There are 12 candidates, all crystals that contain niobium. The goal is a Debye temperature of 573 K, with a tolerance of 7 K. Calculations use PET-MAD-S 1.6 in UPET 0.3.1, one crystal at a time.

Each candidate has a volume per atom from earlier calculations. These are listed below.

| candidate | structure | volume per atom (Å³) |
|---|---|---|
| Ta2NbV3N6 | P-6 | 10.514 |
| TaNbRu2 | P4/mmm | 15.912 |
| TiNbSiC | R3m | 13.461 |
| TaNbC2 | C2/m | 11.211 |
| TiNbAl5Cu | P4/mmm | 15.331 |
| NbAl3 | I4/mmm | 15.757 |
| ZrHfNb2N4 | Pmm2 | 11.190 |
| Nb2MoCN2 | P3m1 | 10.817 |
| ZrNb3WC5 | R3m | 11.405 |
| NbV8MoSi6 | I-42m | 13.452 |
| Ta4NbN5 | P-6m2 | 10.764 |
| Ti2NbAl9 | C2/m | 15.673 |

The choice is guided by earlier results for crystals that contain niobium. There, a larger volume per atom usually means a lower Debye temperature. Candidate one is TiNbSiC. Result: 600 K. The result is too high. Next is TiNbAl5Cu, with a larger volume per atom (15.331 Å³). It gives 574 K. TiNbAl5Cu gives 574 K. This meets the target, after two runs.